Our goal is an ionisation energy of 5.487 eV for ZnGeN2 (Pna2_1), within 0.008 eV, and the setting we can change is the thickness of a film with (100) faces. We find it by running PBE calculations in GPAW. To answer this, we work with a short list of settings: 5.5, 8.3, 11 and 13.8 Å. No other settings can be used for the runs.

The search starts at 8.3 Å, where the result is 5.511 eV. So far the value is too high. To learn which way to move, we need a second point, and we take it at 13.8 Å. The result is 5.452 eV. Since the target is between what we found at 8.3 Å and at 13.8 Å, we next run at 11 Å, which sits between these settings. The result is 5.484 eV. This is close enough to the target of 5.487 eV, so the search ends after three runs.